The question was which biaxial strain in the (001) plane brings the strain normal to the plane of KNbO3 (cubic perovskite) to 0.397 %, give or take 0.070 %. I answered it with PBEsol runs in Quantum ESPRESSO. The calculations can only be done at -2, -1, +1 and +2 %, so those are the values to pick from.

The first run, at -2 %, gave 0.762 %. We are too high at this point. It is known that a crystal that is stretched in a plane usually gets thinner across it. That points to +1 %, which gives -0.356 %.

A linear estimate from the last two runs puts the target near -1.0 %. I used -1 %, the closest setting available. The result was 0.371 %. This lies within the tolerance of the target. The search took three runs.